Finding the pressure that gives BaZrSeO2 (P4/mmm) the wanted band gap

At what pressure does the band gap of BaZrSeO2 (P4/mmm) come to 1.413 eV, within 0.010 eV? This is settled by calculations with VASP 6.6.1 using PBEsol. It should be kept in mind that the available settings are limited to 0, 2.5, 5 and 10 GPa.

Starting at 0 GPa, one obtains 1.609 eV. A value that is too high at the very end of the range leaves only the settings on one side to be tried, and the search accordingly moved to 5 GPa, where the result was 1.505 eV.

The last two results, joined by a straight line, point to a setting of about 9.4 GPa. The nearest one, 10 GPa, gives 1.409 eV. This value is within the tolerance of the target, so no further runs were needed, and the search was complete after three runs.